At what biaxial strain in the (0001) plane does the band gap of Rb4TiPtBr12 (P-3m1) reach 1.24 eV, within 0.01 eV? To be settled by PBEsol calculations in GPAW. We are restricted to -1.6, -0.8, 0, +0.8 and +1.6 %. Any other setting cannot be run.

At 0 % the result is 1.26 eV. That is above the target. With only one point the direction is unclear, so a second run at +0.8 %, giving 1.29 eV.

A straight line through the last two runs reaches the target at about -0.53 %. Nearest available setting is -0.8 %, which gives 1.24 eV. That meets the target of 1.24 eV within tolerance. No further runs needed.

The runs, tabulated in the order they were performed:

| strain (%) | band gap (eV) |
|---|---|
| 0 | 1.26 |
| 0.8 | 1.29 |
| -0.8 | 1.24 |